Target: a defect formation energy of 1.398 eV, within 0.200 eV, among 11 oxygen interstitials. Each candidate is calculated in turn with LDA in CP2K 2026.2.

For each candidate, the maximum shift of a host atom is already known from earlier calculations:

```
candidate  crystal structure                                                                      defect  max. shift of a host atom (Å)
Se                    P3_121                                            O interstitial, cell of 28 atoms                          0.471
Ge                  P6_3/mmc  O interstitial, +1.2% biaxial strain in the (0001) plane, cell of 37 atoms                          0.411
Al                       fcc                                            O interstitial, cell of 28 atoms                          0.136
Ag2O                P4_2/nnm   O interstitial, +1.5% biaxial strain in the (001) plane, cell of 25 atoms                          0.493
Si                      R-3m     O interstitial, −2% biaxial strain in the (111) plane, cell of 33 atoms                          0.408
ZnAl2S4               spinel                                            O interstitial, cell of 29 atoms                          0.714
BiBrO                 P4/nmm                                            O interstitial, cell of 25 atoms                          0.741
GaAl3N4                 R-3m                                            O interstitial, cell of 33 atoms                          0.680
MgIn2S4               spinel                                            O interstitial, cell of 29 atoms                          0.470
Mg2H2O3                P-3m1                                            O interstitial, cell of 29 atoms                          1.078
Si3Ge3N8                  C2                                            O interstitial, cell of 29 atoms                          0.517
```

For oxygen interstitials, earlier results link a larger maximum shift of a host atom to a higher defect formation energy in most cases. The choice of candidates follows that trend. The O interstitial in Se was calculated first and gives 0.025 eV. The value is below target. A larger maximum shift of a host atom should help, so the O interstitial in GaAl3N4 (maximum shift of a host atom 0.680 Å) was run next and gives 1.415 eV. That matches the target of 1.398 eV, and the search ends after two runs.